At which thickness of a film with (0001) faces does WSn2 (P6_222) have a work function of 4.147 eV, to within 0.004 eV? We address this with r2SCAN calculations in VASP. Runs were possible only at the settings 7.5, 10, 12.5 and 15 Å.

The starting point is 10 Å. It gives 4.208 eV. The value exceeds the target. A second run at 12.5 Å is needed to find the direction. It yields 4.173 eV. Moving further in the same direction, we run at 15 Å. It returns 4.149 eV. The result is within the tolerance. No further runs are needed.